### Crystals that contain rhodium: finding a match for a target density of states near the Fermi level

We're looking among 11 crystals that contain rhodium for one with a density of states near the Fermi level of 1.651 states/eV per atom, to within 0.030 states/eV per atom. We work through them one by one, using r2SCAN+rVV10 in VASP. The geometries come from an earlier relaxation with r2SCAN. What we do know up front is the mean atomic mass of every candidate:

| candidate | structure | mean atomic mass (u) |
|---|---|---|
| BaRh2As2 | I4/mmm | 99 |
| RhO2 | rutile | 45 |
| BaRh2P2 | I4/mmm | 81 |
| RhGe | P2_13 | 88 |
| Al2CoRh | P4/mmm | 54 |
| RhRu | C2/m | 102 |
| RhRu7 | P-6m2 | 101 |
| RhGe | wurtzite | 88 |
| NbRh | P4/mmm | 98 |
| PtRh | R-3m | 149 |
| RhGe | Pnma | 88 |

For crystals that contain rhodium, a higher mean atomic mass has mostly gone with a higher density of states near the Fermi level in earlier results, so that's a useful guide here.

We begin with BaRh2P2 and get a density of states near the Fermi level of 0.663 states/eV per atom. Too low. Next is PtRh, whose mean atomic mass is higher at 149 u, and it gives 1.634 states/eV per atom. This one meets the target of 1.651 states/eV per atom within the tolerance, which makes it the crystal we were after.